The aim is to find the biaxial strain in the (0001) plane at which the strain normal to the plane of MgHgS2 (R3m) reaches −1.7 %, within 0.3 %. This is determined by calculations with vdW-DF-cx in SIESTA. The admissible settings for a run are limited to -3, -1.5, +1.5 and +3 %.

A first calculation at −1.5 % gives a value of 1.6 %. At this stage the result was too high. It is known that a crystal that is stretched in a plane usually gets thinner across it. Accordingly, the search moved to +1.5 %, where the calculated value was −1.5 %. This satisfies the tolerance. In total the search comprised two runs.